We run VASP with PBEsol at several values of the strain along [010] under uniaxial stress until the band gap of Li12Au4SO11 (Amm2) lies within 0.004 eV of 1.423 eV. We restrict the calculations to the settings -0.75, 0, +0.75 and +1.5 %, since the setup admits no others.

The first run, at 0 %, gives 1.456 eV. This is too high, and one run does not show which way to go, so we make a second run at +1.5 %. It gives 1.382 eV.

Drawing a straight line through the last two results, we expect the target at about +0.67 %. The run at +0.75 %, the nearest setting, yields 1.423 eV. This is close enough to the target of 1.423 eV, and the protocol ends after three runs.